**Screening crystals that contain nickel for a target Fermi velocity**

Search among 8 crystals that contain nickel for a Fermi velocity of 2.11 ×10⁵ m/s (tolerance 0.20 ×10⁵ m/s). Each candidate run separately, RPBE in VASP 6.6.1. Table of candidates with mean atomic mass, known in advance:

| candidate | structure | mean atomic mass (u) |
|---|---|---|
| FeNi2Pt | P3m1 | 92 |
| FeNi2Rh | P3m1 | 69 |
| NiW2 | I4/mmm | 142 |
| NiAg2Pd | Pmmm | 95 |
| GaNi | CsCl type | 64 |
| Al2Ni | P-3m1 | 38 |
| NiSi | CsCl type | 43 |
| AlNiCu2 | F-43m | 53 |

For crystals that contain nickel, earlier results give a trend: where the mean atomic mass is higher, the Fermi velocity is mostly lower. The choice of candidates follows this.

Start with NiAg2Pd: 3.04 ×10⁵ m/s. Above target. The next candidate, NiW2, has a higher mean atomic mass of 142 u and returns 1.99 ×10⁵ m/s. This crystal fits. No further candidates checked.